Here we're looking for the strain along [100] under uniaxial stress that gives In2PBr (Pmn2_1) a minimum direct gap of 1.1 eV, within 0.1 eV. The calculations are done with PBE+D3(BJ) in Quantum ESPRESSO. We can only run it at -1.5, 0, +1.5 and +3 %, so those are the settings to pick from.

First try: 0 %, which gives 0.9 eV. We're under the target. To see which way things go, we try +1.5 %, and that gives 0.8 eV. That step took us further off, so we switch sides and try -1.5 %. It gives 1.1 eV. So -1.5 % is the answer, with 1.1 eV. That took three runs.